To find which of 8 crystals of space group F222 that contain germanium has a minimum optical phonon frequency of 92.4 cm⁻¹ within 2.0 cm⁻¹, we run PET-OMAD-S calculations in UPET 0.3.1, one candidate at a time.

Earlier calculations give the volume per atom of each candidate, as listed below.

```
candidate   volume per atom (Å³)
ZrTiSi2Ge2                15.862
TiNbGe4                   15.689
TiVSi2Ge2                 13.986
TiTaSi2Ge2                14.880
Sr10Si3Ge3                31.332
HfTiSi2Ge2                15.667
TiVGe4                    14.861
ScNbGe4                   16.631
```

Earlier work on crystals of space group F222 that contain germanium suggests a helpful rule for them: where the volume per atom is larger, the minimum optical phonon frequency is mostly lower. This guides the choice.

First up is TiVSi2Ge2, which gives 130.1 cm⁻¹.

That is too high, so we turn to a crystal with a larger volume per atom: ScNbGe4, whose volume per atom is 16.631 Å³. It gives 92.2 cm⁻¹.

That settles it: this is the crystal the search set out to find.